The question here is what biaxial strain in the (10-10) plane brings the volume per atom of Ga3As2P (P6_3mc) to 22.009 Å³, within 0.040 Å³. Runs with PBEsol in VASP 6.6.1 are used to find it. The data set contains runs for -0.8, 0, +0.8 and +1.6 %, and for no other settings.

At -0.8 %, the first calculation gives 21.517 Å³. The value so far is too low. Since stretching a crystal usually gives it more volume, the next run uses 0 %, which gives 21.767 Å³. From a straight line through the last two points, the target lies at about +0.77 %. The run at +0.8 %, which is closest to that, gives 22.020 Å³. The result is within the tolerance, so the search stops here.